The volume per atom of Ir (fcc) depends on the biaxial strain in the plane normal to [001]. We look for the biaxial strain in the plane normal to [001] that gives 13.86 Å³, within 0.03 Å³. For this we run PBEsol calculations in the unnamed plane-wave code. Settings in between cannot be run. The allowed settings are -3.74, -1.13, -0.74, 0 and +0.54 %.

The first run is at 0 %. It gives 14.05 Å³.

The last result was too high. The next step follows from the fact that stretching a crystal usually gives it more volume. We therefore try −1.13 %. The run gives 13.86 Å³.

This result matches 13.86 Å³ within the tolerance. So the search is complete.